# Finding the biaxial strain in the (100) plane that gives ZnNi2PdSb4 (P2/m) its target volume per atom

At which biaxial strain in the (100) plane does the volume per atom of ZnNi2PdSb4 (P2/m) hit 20.6 Å³, within 0.1 Å³? We find out by running PBE calculations in VASP. The settings available for runs are -3, -1.5, 0, +1.5 and +3 %, and only those.

The first run, at 0 %, gives 19.8 Å³. So far the result is too low. We know that stretching a crystal usually gives it more volume, so that points to +3 % as the next setting. It gives 20.6 Å³. That result is within the tolerance, which wraps up the search after two runs.